### Tuning the in-plane stress of InTe (P-6m2) by biaxial strain in the (0001) plane

At what biaxial strain in the (0001) plane does InTe (P-6m2) have an in-plane stress of 0.9 GPa, within 0.1 GPa? Calculations with PET-OMat-S+D3(BJ) in UPET 0.3.1 answer this. Runs exist for -1.5, -0.75, +0.75 and +1.5 % only.

At -0.75 %, the starting point, the result is -0.4 GPa.

At this point the value is too low. From physics, more stretching needs more tensile stress, so +0.75 % comes next, with a result of 0.5 GPa.

On a straight line through the previous two results the target falls at about +1.42 %. Running at +1.5 %, the nearest setting, gives 0.9 GPa.

The search is complete after three runs, since the result lies within the tolerance.